Using PBE+D3 in SIESTA, we calculate the estimated Vickers hardness of 11 crystals that contain gallium one by one until one reaches 6.77 GPa within 0.10 GPa. Known mean nearest-neighbour distance of the candidates, from earlier calculations:

| candidate | mean nearest-neighbour distance (Å) |
|---|---|
| GaAs (zinc blende) | 2.492 |
| Ga3SbP2 (I-4m2) | 2.454 |
| AlGa3Sb4 (P-43m) | 2.683 |
| GaSb (zinc blende) | 2.686 |
| AlGaSbAs (P3m1) | 2.545 |
| Ga4AsP3 (P-43m) | 2.401 |
| Ga4As3P (P-43m) | 2.436 |
| Ga3SbAs2 (I-4m2) | 2.535 |
| Al3GaSb4 (P-43m) | 2.685 |
| GaN (wurtzite) | 1.964 |
| AlGaSbP (P3m1) | 2.470 |

Earlier results show that for crystals that contain gallium the mean nearest-neighbour distance and the estimated Vickers hardness mostly move in opposite directions: a larger mean nearest-neighbour distance, a lower estimated Vickers hardness. The choice follows this rule.

We start with GaSb. Its estimated Vickers hardness comes out as 4.54 GPa.

The result is below the target, so the next candidate has a smaller mean nearest-neighbour distance. Ga3SbAs2, at 2.535 Å, gives 5.40 GPa.

Since the value is too low, we pick Ga3SbP2, whose mean nearest-neighbour distance is smaller at 2.454 Å. The result is 5.99 GPa.

The last two results, joined by a straight line, point to a mean nearest-neighbour distance near 2.347 Å. Among those left, Ga4AsP3 at 2.401 Å is closest, and it gives 7.48 GPa.

A straight line through the last two results puts the target at a mean nearest-neighbour distance of about 2.426 Å. Of the remaining candidates, Ga4As3P comes nearest (2.436 Å) and gives 6.75 GPa.

With the target, 6.77 GPa, met, this is the crystal sought. The search ends after five runs.